Which of 11 films that contain lithium has a band gap of 2.1 eV, within 0.1 eV? Each candidate is calculated in turn. The calculations use PBE in GPAW 26.7.0. Earlier calculations supply the mean nearest-neighbour distance. The table gives it for every candidate.

| candidate | crystal structure | film | mean nearest-neighbour distance (Å) |
|---|---|---|---|
| LiHfGa(11-20) | P-6m2 | 11.0 Å | 2.65 |
| LiBeP(100) | P4/nmm | 7.2 Å | 2.26 |
| LiCrSeS(11-20) | R3m | 5.4 Å | 2.38 |
| Li3Hg(110) | Fm-3m | 6.9 Å | 2.76 |
| NaLiAl2S4(11-20) | P3m1 | 7.7 Å | 2.30 |
| Li4In2Te3(111) | – | 11 Å, In at the surface | 2.92 |
| LiAlS2(11-20) | R3m | 9.5 Å | 2.23 |
| Li3PS4(100) | I-42m | 5.6 Å | 2.16 |
| Li2CdSiGe2(11-20) | R3m | 6.5 Å | 2.57 |
| LiAg3Br4(010) | C2/m | 6.1 Å | 2.65 |
| Li6Ga2InHg(11-20) | – | 9 Å, Hg at the surface | 2.73 |

The candidates are films that contain lithium. For such films that contain lithium, earlier results link a larger mean nearest-neighbour distance with a smaller band gap in most cases. The choice relies on this link. The opening candidate is LiBeP(100), with a result of 1.6 eV. Too low. The next pick is Li3PS4(100), whose mean nearest-neighbour distance is smaller, at 2.16 Å. The result is 2.7 eV. A linear estimate from the last two results points to a mean nearest-neighbour distance near 2.21 Å. The closest candidate left is LiAlS2(11-20), with 2.23 Å. Its result is 2.1 eV. It matches the target of 2.1 eV. The search stops after three runs.